**Finding the share of As replaced by P that gives GaAlAs2 (P-4m2) a set volume per atom**

At which share of As replaced by P would the volume per atom of GaAlAs2 (P-4m2) come to 22.59 Å³, within 0.10 Å³? We answered this with r2SCAN runs in the unnamed plane-wave code. The search was limited to the settings for which runs were possible, namely 0, 25, 50, 75 and 100 %.

A first run at 75 % gave 20.99 Å³.
The value was below the target, and the direction was not yet known, so we tried 100 % next. This gave 20.42 Å³.
From a straight line through the last two points, the target lay at about 5 %. The run at 0 %, the nearest setting, gave 22.83 Å³.
The target lay between the results at 0 % and 75 %, so the next run was at 50 %, between them. It gave 21.58 Å³.
The results at 0 % and 50 % bracketed the target. A run at 25 %, between the two, gave 22.19 Å³.
The target of 22.59 Å³ fell between the results of two adjacent settings, 0 % and 25 %. Neither was within the tolerance, so the search found no setting. The closest result, 22.83 Å³, came from 0 %. A linear estimate placed the target near 9 %.